Calculations with vdW-DF-C09 in SIESTA are used to track down the pressure at which the volume per atom of CrPC (R-3m) comes to 10.502 Å³, allowing a margin of 0.020 Å³. Runs are available at 0, 1, 2 and 3 GPa and at no other settings.

The search begins at 0 GPa, where the result is 10.659 Å³.

So far the result is too high. Physics offers a guide here: pressure lowers the volume per atom. Following that hint, the next run uses 1 GPa and yields 10.557 Å³.

Fitting a straight line to the last two points puts the target near 1.5 GPa. At 2 GPa, the nearest setting available, the result is 10.466 Å³.

Settings 1 GPa and 2 GPa sit next to each other in the available range, and the target of 10.502 Å³ falls between their results. Neither is close enough to count, however. The best that can be offered is 2 GPa, which gives 10.466 Å³, together with a linear estimate of about 1.6 GPa for where the target would be reached.